The task: among 12 crystals of space group P1, find one with a minimum direct gap of 5.206 eV, within 0.200 eV. Each candidate takes an r2SCAN calculation in VASP 6.6.1, run one after another. Each candidate's mean nearest-neighbour distance is known from earlier calculations and is shown below.

| candidate | mean nearest-neighbour distance (Å) |
|---|---|
| CdAg2HgAs2S6 | 2.3491 |
| Zr3Si6Ge3N16 | 1.7700 |
| Zn2Si2SbAsP2 | 2.3387 |
| Si5Ge7N16 | 1.7559 |
| ZnCu2SiSe3S | 2.2674 |
| CdHg5S6 | 2.3940 |
| Zn4Si3GeN8 | 1.8209 |
| Si11GeN16 | 1.7302 |
| SiO2 | 1.6128 |
| Ge2SnS2O4 | 1.8713 |
| MgZnCdHg3Te6 | 2.7490 |
| Mg3Si2Ge2SnN8 | 1.8645 |

In earlier results for crystals of space group P1, the minimum direct gap mostly falls as the mean nearest-neighbour distance rises, so a larger mean nearest-neighbour distance points to a smaller minimum direct gap. This guides our choice. Candidate one is Mg3Si2Ge2SnN8, and its minimum direct gap is 2.254 eV. That is too low, so the next crystal should have a smaller mean nearest-neighbour distance: SiO2, with 1.6128 Å. It gives 6.520 eV. A linear estimate from the last two results points to a mean nearest-neighbour distance near 1.6903 Å. The closest remaining candidate is Si11GeN16, at 1.7302 Å, which gives 5.075 eV. This is the crystal we were looking for.